The density of CuIrAs2I2 (P2_1/c) as a function of pressure

The study seeks the pressure at which CuIrAs2I2 (P2_1/c) has a density of 9.458 g/cm³, within 0.030 g/cm³. We run LDA in SIESTA to find it. Runs are available at 0, 2, 4 and 8 GPa and at no other setting.

A first calculation at 0 GPa gives 8.796 g/cm³. With the value too low, the study turns to the side that the physics favours, because pressure raises the density. It runs 2 GPa and obtains 8.994 g/cm³. The linear estimate from the last two runs points to about 6.7 GPa, so we run at 8 GPa, the closest available setting. It yields 9.476 g/cm³. That meets the target of 9.458 g/cm³ within the tolerance, and the search stops after three runs.

The next table gives each run from the description above in its original order.

```
pressure (GPa)	density (g/cm³)
0	8.796
2	8.994
8	9.476
```